Setting the lattice parameter a of LuPO4 (I4_1/amd) by pressure

For LuPO4 (I4_1/amd), the pressure is sought that brings the lattice parameter a to 6.7450 Å, within 0.0100 Å, using PET-OMAD-S calculations in UPET 0.3.1. Only the settings 0, 3, 6 and 12 GPa can be computed.

Starting at 0 GPa, the value is 6.8515 Å. The current value is too high, and pressure usually shortens the lattice parameters. This points to 3 GPa as the next setting. It gives 6.7496 Å. The value falls within the tolerance, and no further runs are needed.